The search covers 16 crystals that contain zinc. The goal is a minimum direct gap of 3.268 eV, within 0.100 eV. One by one, candidates get an r2SCAN calculation in the unnamed plane-wave code. For each candidate, the volume per atom comes from earlier calculations. They are listed here.

\begin{tabular}{lrr}
\hline
candidate & structure & volume per atom (Å³) \\
\hline
Zn3CdTe2Se2 & P3m1 & 27.136 \\
ZnInCuSe3 & Cm & 23.951 \\
ZnGeO2 & P3m1 & 15.206 \\
Zn3CdSe4 & Cm & 24.203 \\
Mg2Zn2HgSe5 & I-4m2 & 25.414 \\
Zn2CdWO6 & Imm2 & 14.997 \\
Zn2SnTe2Se & Cm & 30.130 \\
Mg6ZnO7 & R-3m & 9.354 \\
Zn3Be2Te3Se2 & R3m & 23.922 \\
MgZn4O5 & I4/mmm & 9.640 \\
Zn2InCuS4 & I-42m & 20.368 \\
Zn4Se3S & P-6m2 & 22.876 \\
ZnCd3S4 & P3m1 & 23.900 \\
Mg5ZnSe6 & P4/mmm & 20.210 \\
ZnAlNO & Pmc2\_1 & 11.025 \\
ZnCd5Se6 & P3m1 & 27.798 \\
\hline
\end{tabular}

Among crystals that contain zinc, a larger volume per atom mostly goes with a smaller minimum direct gap, according to earlier results. The search uses this to pick the next candidate.

First up is Zn3Be2Te3Se2, with a minimum direct gap of 1.375 eV.

That falls short. Next is ZnAlNO, whose volume per atom is smaller at 11.025 Å³. The calculation yields 2.895 eV.

The result is below the target. We turn to a crystal with a smaller volume per atom: Mg6ZnO7, at 9.354 Å³. Its result is 4.316 eV.

Fitting a straight line to the last two results gives a volume per atom of about 10.586 Å³. So MgZn4O5 is next, at 9.640 Å³. Its result is 3.208 eV.

This is the crystal the search was looking for.